Search over strain along [010] under uniaxial stress for a wanted density of CoMoGe2 (P2_1)

What strain along [010] under uniaxial stress brings the density of CoMoGe2 (P2_1) to 9.03 g/cm³, within 0.01 g/cm³? This was settled by calculations with PET-OMAD-S, using UPET. Only -1, 0, +1 and +2 % are available as settings for these runs.

A value of 9.06 g/cm³ was obtained from the first run, at 0 %. The run so far gave a value that is too high, and stretching a crystal usually lowers its density. This points towards +1 %, which was run next and gave 9.03 g/cm³. The tolerance is met by this value, so the search was concluded.